Here we search 15 crystals that contain selenium for one with a band gap of 3.986 eV, accepting a deviation of 0.100 eV. The calculations, made one candidate at a time, use HSE06 in VASP 6.6.1. The crystal structures used here had previously been relaxed with PBEsol. For every candidate the mean atomic mass is already known, as listed in the following table.

| candidate | structure | mean atomic mass (u) |
|---|---|---|
| ZnSe | wurtzite | 72 |
| HfSiGeSnSe8 | P2 | 86 |
| Mg2SeS | Pmmn | 40 |
| NaLi7Se4 | P-43m | 32 |
| HgSe | rock salt | 140 |
| Cd4TeSe2S | P-42m | 96 |
| Ba2Ag2SeC | P-6m2 | 97 |
| K5AgSe3 | P-62m | 60 |
| AlAgSeS | I2_12_12_1 | 61 |
| HgCdSe2 | P-4m2 | 118 |
| GaAgSe2 | P-4m2 | 84 |
| MgGa2TeSe3 | P1 | 75 |
| Hg4PbTe4Se | R3m | 160 |
| Ba3Te2Se | P-6m2 | 124 |
| MgPb4TeSe4 | R3m | 130 |

Within crystals that contain selenium, earlier results show that the band gap is mostly smaller when the mean atomic mass is higher. This observation guides the choice that follows.

1. Our starting candidate is Ba3Te2Se, whose band gap is found to be 2.499 eV.
2. The result lies below the target. We therefore turn to HfSiGeSnSe8, which has a lower mean atomic mass of 86 u, and obtain 0.000 eV.
3. The value for HfSiGeSnSe8 lies further from the target than before, so the mean atomic mass cannot be the only consideration. We nevertheless continue with the search. Since the value is too low, the next candidate should have a lower mean atomic mass. We take NaLi7Se4 (32 u) and find 3.940 eV.

Since the value lies within the tolerance, this is the crystal we set out to find. In total the search required three runs.